The question is at which pressure the band gap of ZnHgS2 (R3m) reaches 1.35 eV, within 0.01 eV. We answer it with HSE06@PBE calculations in GPAW. Keep in mind that the geometries come from an earlier relaxation with PBE. Only the settings 0, 2, 4 and 6 GPa can be used here, so any value in between has to be judged from these runs.

Run 1 is at 0 GPa and yields 1.28 eV. Starting from an extreme setting, the first result was too low. Settings on that side are exhausted by definition, so we move inward to 4 GPa. The result there is 1.42 eV. A straight line through the last two runs reaches the target at about 2.0 GPa. The nearest available setting is 2 GPa, which gives 1.35 eV. This is acceptably close to the target of 1.35 eV, so the search is complete.